**Locating the biaxial strain in the (0001) plane at which CrSeS (P3m1) attains a target Fermi velocity**

The aim is to find the biaxial strain in the (0001) plane that brings the Fermi velocity of CrSeS (P3m1) to 2.86 ×10⁵ m/s with a tolerance of 0.04 ×10⁵ m/s. Calculations are carried out at the rev-vdW-DF2 level in VASP 6.6.1. Runs are available exclusively at -4.5, -3, -1.5 and 0 %, and no intermediate settings were examined.

A first run is performed at −4.5 % and gives 2.52 ×10⁵ m/s.
Because the first run, performed at the limiting setting, fell short of the target, the search is confined to one side, and −3 % is evaluated next, yielding 2.86 ×10⁵ m/s.
The result agrees with 2.86 ×10⁵ m/s to within the tolerance, so the search ends here, after two runs in total.